For HfTi8 (Amm2), the goal is a volume per atom of 17.67 Å³, with a tolerance of 0.03 Å³. The setting to vary is the biaxial strain in the (001) plane, and each run is a PET-MAD-S 1.6 calculation in UPET. The available runs cover -1, 0, +1 and +2 % and nothing in between.

A first run at +2 % returns 18.15 Å³. The value so far is too high. Since stretching a crystal usually gives it more volume, the next setting to try is +1 %, which gives 17.92 Å³. A straight line through the last two runs reaches the target at about −0.1 %. The nearest available setting is 0 %, which gives 17.69 Å³. With the target reached within the tolerance, no further runs are needed. In total the search took three runs.